We want the volume per atom of Ba2SrTi3O9 (Cmmm) to be 12.37 Å³, within 0.01 Å³. The question is which strain along [010] under uniaxial stress gives this. Calculations with rigid-ion Morse in LAMMPS answer it. The runs can be done at -3.6, -2.4, -1.2 and 0 %. No other settings are possible.

We start at 0 %. The result is 12.57 Å³. We have a value that is too high. It is known that stretching a crystal usually gives it more volume. This points to -1.2 % as the next setting. That run gives 12.50 Å³. The last two runs define a straight line. On it, the target lies at roughly -3.4 %. The closest setting we can use is -3.6 %, which gives 12.37 Å³. The target of 12.37 Å³ is reached within the tolerance. The search ends after three runs.